For SiC (zinc blende), we look for the thickness of a hydrogen-capped film with (110) faces that brings the minimum direct gap to 3.85 eV, allowing a tolerance of 0.07 eV. Each run is an HSE06 calculation in VASP 6.6.1. The crystal structures used here had been relaxed beforehand with PBE. The settings open to us are limited to 4.6, 9.3, 13.9 and 18.6 Å, so only these can be considered.

At 13.9 Å, the first calculation yields 2.69 eV. That lies below the target. To see which direction helps, we add a run at 18.6 Å, and obtain 2.55 eV. We moved the wrong way, and the next run is at 9.3 Å, on the other side. It yields 2.99 eV. The last step went the right way but not far enough, so we go further, to 4.6 Å. This gives 3.89 eV. Since this falls within the tolerance, the search ends after four runs.